The pressure at which TiMnO3 (R3c) reaches a target lattice parameter c

We look for the pressure that brings the lattice parameter c of TiMnO3 (R3c) to 13.8530 Å within 0.0200 Å, using PET-OMat-S in UPET 0.3.1. Runs are possible at 0, 2.5, 5, 7.5 and 10 GPa, and at no other setting.

The search begins at 0 GPa, which gives 13.9678 Å. We know that pressure usually shortens the lattice parameters. With the current value too high, this points to 2.5 GPa, which yields 13.8495 Å. The result meets the target 13.8530 Å within the tolerance, and we stop here after two runs. Interpolating between the runs, exactly 13.8530 Å would occur at about 2.43 GPa.